Pressure as a control on the band gap of SiO2 (I-42d)

At which pressure does the band gap of SiO2 (I-42d) come to 6.0 eV, within 0.1 eV? Calculations with PBE in VASP 6.6.1 are used to answer this. Runs are possible at 0, 2.5, 5 and 7.5 GPa only, so the answer has to be one of these settings.

The search begins at 0 GPa, with a result of 5.7 eV. Starting at the edge of the range produced a result that was too low. The search therefore continues on the one remaining side with 2.5 GPa, for which the calculation gives 6.0 eV. With this value inside the tolerance, the search stops after two runs.